The question here is at which biaxial strain in the (0001) plane the mean nearest-neighbour distance of GeSnSe2 (R-3m) reaches 2.8306 Å, within 0.0010 Å. Calculations with PBEsol in Quantum ESPRESSO are used to answer it. Calculations are available only at the following settings: -1, -0.5, 0, +0.5 and +1 %.

The search opens with a run at +0.5 %, which gives 2.8478 Å. The value so far is too high. Since stretching a crystal usually moves its atoms apart, the next setting to try is 0 %, which gives 2.8422 Å. From a linear estimate based on the last two runs, the target should be reached near −1.04 %. The closest setting we can use is −1 %, and it yields 2.8312 Å. The result lies within the tolerance of the target value, so no further runs are needed.